The task is to find, among 8 crystals of space group P2_13, one with a lattice parameter a of 4.5540 Å within 0.0200 Å. Each candidate is calculated in turn with PBEsol in the unnamed code.

The table gives the known mean atomic mass of the candidates:

```
candidate  mean atomic mass (u)
BeAu                      103.0
OsGe                      131.4
CrSi                       40.0
AlNi                       42.8
AlPt                      111.0
AlPd                       66.7
TaGe                      126.8
NbGe                       82.8
```

Since earlier results for crystals of space group P2_13 mostly pair a higher mean atomic mass with a larger lattice parameter a, this trend directs the search.

The search begins with NbGe, which gives 5.0998 Å. That is too high, so a crystal with a lower mean atomic mass comes next: CrSi, with a mean atomic mass of 40.0 u. It gives 4.5480 Å. Match found. The search is complete after two runs.